### Progress on a search of crystals of space group P3m1 that contain nitrogen by minimum direct gap

Which of the 12 crystals of space group P3m1 that contain nitrogen reaches a minimum direct gap of 4.0 eV, within 0.1 eV? We answer this by calculating candidates one at a time with HSE03 in VASP. The crystal structures were relaxed beforehand with PBEsol, a different method from the one used for these values. To guide the choice, the table gives the mean atomic mass of every candidate, which we already have.

```
candidate  mean atomic mass (u)
Al2InBN4                   29.5
InBN2                      38.4
YAl2InN4                   39.2
ScAl2InN4                  33.7
ScAl2GaN4                  28.1
ScAlGaN3                   30.6
YAl2GaN4                   33.6
ScInN2                     46.9
GaInN2                     53.1
YScGaN3                    40.9
ScAl2N3                    23.5
ScAlInN3                   38.1
```

We let earlier results guide the search. For crystals of space group P3m1 that contain nitrogen, those with a higher mean atomic mass have mostly shown a smaller minimum direct gap. We started with GaInN2, which gives 1.2 eV. The target lies higher, so we went to a crystal with a lower mean atomic mass: ScAl2GaN4, at 28.1 u, which gives 4.0 eV. This crystal meets the target within the tolerance, so no further candidates were needed after two runs.